In this example we search for a value of the biaxial strain in the (001) plane. At that value, the density of W3Mo2 (Fmmm) should be 16.208 g/cm³, give or take 0.030 g/cm³. We use PBEsol in VASP 6.6.1 for every run. Keep in mind that only a few settings are available. They are -3, -2, -1 and 0 %.

The first run is at 0 %. It gives 15.847 g/cm³. The current value is too low. Here the physics helps, since stretching a crystal usually lowers its density. The next setting is therefore -1 %. It gives 16.026 g/cm³.

A linear estimate from the last two runs points to about -2.0 %. We cannot use that exact value. The closest setting is -2 %, and it gives 16.215 g/cm³. This value lies within the tolerance. The search ends after three runs.